## A target Young's modulus among crystals of space group P6/mmm

The question is which of 10 crystals of space group P6/mmm reaches a Young's modulus of 175 GPa, to within 8 GPa. Each candidate is calculated in turn using PET-OMat-S in UPET. Earlier calculations give the following values of volume per atom for the candidates.

```
candidate  volume per atom (Å³)
LuCo5                     13.36
Mg2ReB6                    9.19
Hf4Sn3                    22.34
ThRu3Si2                  16.57
Hf                        22.26
TiCo6Si6                  11.75
ZrCo6Si6                  12.06
NaAu2                     19.72
FeNiGe2                   14.36
VCo6Ge6                   12.90
```

Among crystals of space group P6/mmm, a larger volume per atom has mostly come with a lower Young's modulus in earlier results. The search used this to decide which candidate to try.

1. Hf4Sn3 is calculated first, with a result of 113 GPa.
2. This is too low, so a crystal with a smaller volume per atom is next: NaAu2, whose volume per atom is 19.72 Å³. It gives 57 GPa.
3. Against the rule of thumb, NaAu2 gives a result further from the target. The volume per atom alone therefore does not decide the outcome, and the search goes on. Since the value is too low, the next candidate is FeNiGe2, with a smaller volume per atom of 14.36 Å³. Its result is 171 GPa.

This is within the tolerance, and the search ended after three runs with this crystal.